### Reaching a set volume per atom in Li4BrCl3 (R-3m) by changing the share of Br replaced by I

Target: a volume per atom of 19.1 Å³ for Li4BrCl3 (R-3m), with a tolerance of 0.1 Å³. We vary the share of Br replaced by I and calculate each case with PBE in VASP 6.6.1. The settings we can actually compute are 0, 33.3, 66.7 and 100 %, and no others.

Starting from 33.3 %, we obtain 18.6 Å³. This is below the target, and one run is not enough to know which way to move. At 66.7 % the result is 19.1 Å³. That is within the tolerance, so the search stops here.